### Finding the share of Na replaced by K that gives NaH (rock salt) the mean nearest-neighbour distance I want

The aim is to locate the share of Na replaced by K for which the mean nearest-neighbour distance of NaH (rock salt) comes to 2.7221 Å within 0.0200 Å, using r2SCAN in GPAW. We can run the calculation at 0, 25, 50, 75 and 100 % and at no other setting.

The first run, at 100 %, gives 2.8105 Å. The first run used the setting at the very end of the range, and its result was too high, so the search continued with the settings on the only side left, beginning with 75 %. It gave 2.7316 Å. This is close enough to the target of 2.7221 Å, and the search ends after two runs.